### Selection by minimum direct gap among crystals of space group R-3m

PBE calculations in Elk are used to identify, among 12 crystals of space group R-3m, a crystal whose minimum direct gap equals 1.965 eV within 0.200 eV. One candidate is calculated at a time. Prior to these calculations, all structures were relaxed with PBEsol. Known values of the mean atomic mass are given for all candidates in the following table.

| candidate | mean atomic mass (u) |
|---|---|
| BaCaF4 | 42.23 |
| NaSbSe2 | 75.67 |
| NaScO2 | 24.99 |
| MgCdSe2 | 73.66 |
| Sr2BrN | 67.29 |
| MgZnSe2 | 61.91 |
| YGa4N5 | 43.78 |
| ScInN2 | 46.95 |
| K2BrCl | 48.39 |
| Sr2IN | 79.04 |
| NaYSe2 | 67.46 |
| KYF4 | 34.00 |

Among crystals of space group R-3m, a smaller minimum direct gap has mostly been found together with a higher mean atomic mass in earlier work. The selection is guided accordingly. For MgCdSe2, chosen as the starting candidate, the minimum direct gap is found to be 0.835 eV. Since this result is too low, a crystal with a lower mean atomic mass is selected next: Sr2BrN, with 67.29 u, which gives 1.917 eV. This result is within the tolerance, so this crystal was identified as the one sought.